### Tuning the strain normal to the plane of Mg2SeS (R-3m) by biaxial strain in the (11-20) plane

The question is at which biaxial strain in the (11-20) plane the strain normal to the plane of Mg2SeS (R-3m) reaches -1.23 %, within 0.10 %. We answer it with PBEsol+D3(BJ) calculations in SIESTA 5.4.2. Keep in mind that the calculations are available at -2.4, -1.2, +1.2 and +2.4 % and at no other settings.

Starting at +1.2 %, we obtain -0.63 %. The current value is too high, and a crystal that is stretched in a plane usually gets thinner across it. This points to +2.4 % as the next setting. The run gives -1.20 %. This falls inside the tolerance, so no further runs are needed. In total the search took two runs.